Goal: one of 15 films that contain aluminium with a band gap of 0.88 eV, within 0.05 eV. Candidates are calculated singly with PBEsol in VASP. From earlier calculations I already have the mean nearest-neighbour distance for every candidate:

\begin{tabular}{lrrr}
\hline
candidate & crystal structure & film & mean nearest-neighbour distance (Å) \\
\hline
Al2GaAsP2(11-20) & P3m1 & 5.9 Å & 2.36 \\
Al3Ni(010) & Pnma & 7.3 Å & 2.38 \\
Al2In3As3P2(010) & Cm & 6.2 Å & 2.44 \\
Al2GaInN4(11-20) & P3m1 & 8.1 Å & 1.89 \\
TiAlSi(001) & – & 7 Å, Al at the surface & 2.53 \\
Al4Ga2Bi3Sb3(11-20) & – & 9 Å, Bi at the surface & 2.67 \\
Al2PN(010) & Cm & 10.4 Å & 1.98 \\
Al3CoNiCu(010) & Amm2 & 4.1 Å & 2.46 \\
TiAl4W(010) & Amm2 & 5.7 Å & 2.68 \\
Al2SbP(11-20) & P3m1 & 6.1 Å & 2.42 \\
Al4As3N(10-10) & – & 14 Å, N at the surface & 2.25 \\
Al4CuRu(100) & I422 & 11.9 Å & 2.49 \\
NbAl2WSi2(100) & – & 8 Å, Al at the surface & 2.61 \\
Ti3Al2Ga(100) & C2/m & 4.2 Å & 2.68 \\
AlAuTe2(11-20) & R3m & 8.9 Å & 2.60 \\
\hline
\end{tabular}

Earlier results for films that contain aluminium show that those with a larger mean nearest-neighbour distance mostly have a smaller value of band gap. I use this to choose the next candidate.

1. For Al2GaInN4(11-20), the first candidate, the band gap comes out as 1.30 eV.
2. Too high, so I move to a larger mean nearest-neighbour distance and pick Al2PN(010) (1.98 Å). The result is 2.37 eV.
3. The rule of thumb fails for Al2PN(010): its result is further from the target. So the mean nearest-neighbour distance does not settle it, and I keep searching. Since the value exceeds the target, the next candidate should have a larger mean nearest-neighbour distance. The choice falls on Al4CuRu(100) (2.49 Å), which gives 0.00 eV.
4. The straight line through the last two results crosses the target at a mean nearest-neighbour distance near 2.30 Å. The nearest candidate still open is Al4As3N(10-10), with 2.25 Å, and its result is 0.90 eV.

The result lies within the tolerance, so this crystal is the one sought.